At which pressure does the density of Ta (bcc) reach 16.849 g/cm³, within 0.050 g/cm³? PET-MAD-S 1.6 calculations in UPET are used to find out. Runs are restricted to 0, 2, 4, 6 and 8 GPa, with no intermediate settings possible.

At 0 GPa, the first calculation yields 16.576 g/cm³. The current value is too low. It is known that pressure raises the density. Accordingly, 2 GPa comes next and yields 16.818 g/cm³. This meets the target within the tolerance, which ends the search.